# Finding the pressure that gives Ru (hcp) a set lattice parameter a

At which pressure does Ru (hcp) reach a lattice parameter a of 2.660 Å, within 0.002 Å? PBEsol calculations in the unnamed plane-wave code answer this. Only the settings 0, 4, 8, 12 and 16 GPa are available for runs.

The first run, at 0 GPa, gives 2.690 Å. So far the value is too high, and pressure usually shortens the lattice parameters. This points to 8 GPa, giving 2.669 Å.

A linear estimate puts the target at about 11.4 GPa, so 12 GPa is next and gives 2.660 Å. This matches 2.660 Å within the tolerance. The search ends after three runs.

The table lists every run above in order of execution.

| pressure (GPa) | a (Å) |
|---|---|
| 0 | 2.690 |
| 8 | 2.669 |
| 12 | 2.660 |